We search 12 crystals of space group C2/m for a Debye temperature of 470 K within 10 K, computing one candidate at a time with PET-OMat-S in UPET 0.3.1. The following table shows, for each candidate, the mean nearest-neighbour distance that earlier calculations report.

```
candidate    mean nearest-neighbour distance (Å)
Hf2W3Si10                                 2.6189
TiW4                                      2.7332
Ta2Nb3N5                                  2.1674
Ba3Cu2As4                                 2.7645
Ni3Cu5Pt2                                 2.5530
CoIr2Ru3                                  2.6295
Sc5Al2N7                                  2.1585
Ti2VWO8                                   1.9850
MnCo3                                     2.4720
Cu3Au4PdSn4                               2.7188
MnFe2Co2                                  2.4480
In2NiPd                                   2.6884
```

We pick candidates with a simple rule that holds for crystals of space group C2/m: a larger mean nearest-neighbour distance usually comes with a lower Debye temperature.

The search begins with In2NiPd. The calculation yields a Debye temperature of 279 K. To raise the value, you take MnFe2Co2, with a smaller mean nearest-neighbour distance (2.4480 Å), and obtain 467 K. That matches the target of 470 K, and the search ends after two runs.